**Identifying a crystal with a given maximum atomic spin moment among films that contain iron**

Sequential r2SCAN+rVV10 calculations in VASP 6.6.1 are used to identify, among 9 films that contain iron, a crystal with a maximum atomic spin moment of 2.988 μB within 0.020 μB. All structures had been relaxed with PBE prior to these calculations. For each candidate, the density of states near the Fermi level is available from earlier calculations and is given in the table below.

| candidate | crystal structure | film | DOS within 0.2 eV of the Fermi level (states/eV per atom) |
|---|---|---|---|
| Fe3Ni2(001) | C2/m | 16.5 Å | 0.80 |
| FeGe(001) | P2_13 | 9.3 Å | 0.64 |
| Fe4Co(001) | I4/mmm | 7.1 Å | 1.07 |
| FeCoB2(010) | Amm2 | 5.7 Å | 0.56 |
| MnFeNi4Si2(110) | – | 8 Å, Fe at the surface | 0.64 |
| Fe2As(100) | P4/nmm | 5.5 Å | 0.49 |
| Fe3Co2Ni(010) | Cmmm | 5.8 Å | 0.80 |
| Fe3Co(110) | Fm-3m | 6.0 Å | 0.71 |
| Nb5Fe2(001) | – | 12 Å, Fe at the surface | 1.03 |

For films that contain iron, a larger maximum atomic spin moment is mostly found together with a higher density of states near the Fermi level, according to earlier results. Candidates are chosen accordingly.

The first calculation, for Fe3Co2Ni(010), yields 3.141 μB.

Since the result is too high, the next candidate has a lower density of states near the Fermi level. Fe3Co(110), with 0.71 states/eV per atom, gives 2.991 μB.

As this result lies within tolerance of the target value, this crystal is the one sought.